GaB2AsN2 (P3m1): lattice parameter c against pressure

Problem: find the pressure at which the lattice parameter c of GaB2AsN2 (P3m1) reaches 7.5056 Å within 0.0050 Å. The lattice parameter c is calculated with PBEsol in VASP. Only the settings 0, 2.5, 5, 7.5 and 10 GPa can be computed.

The search begins at 0 GPa, where the value obtained is 7.5704 Å.

It is known that pressure usually shortens the lattice parameters. With the present value too high, the next run uses 5 GPa and gives 7.5195 Å.

Assuming a straight line through the last two results, the target lies near 6.4 GPa. The run is made at the closest available setting, 7.5 GPa, and gives 7.4965 Å.

The search ends without a setting within the tolerance. The neighbouring settings 5 GPa and 7.5 GPa give results on either side of 7.5056 Å. The nearest result is that of 7.5 GPa, 7.4965 Å. A straight line between the two results gives the target at approximately 6.5 GPa.